### Adjusting share of N replaced by P to bring WN (WC type) to a target volume per atom

Aim of these runs: find the share of N replaced by P at which the volume per atom of WN (WC type) comes to 11.651 Å³ within 0.200 Å³. Method: SevenNet-l3i5, program: SevenNet 0.13.0. The settings available to me are 0, 33.3, 66.7, 83.3 and 100 %, and no others.

Run 1, at 83.3 %, gives 13.465 Å³. The value is above the target, but one point is not enough to know which way to go. At 66.7 % I get 12.662 Å³. A straight line through the last two runs reaches the target at about 46 %. The nearest available setting is 33.3 %, which gives 11.651 Å³. This is close enough to 11.651 Å³, and the search ends.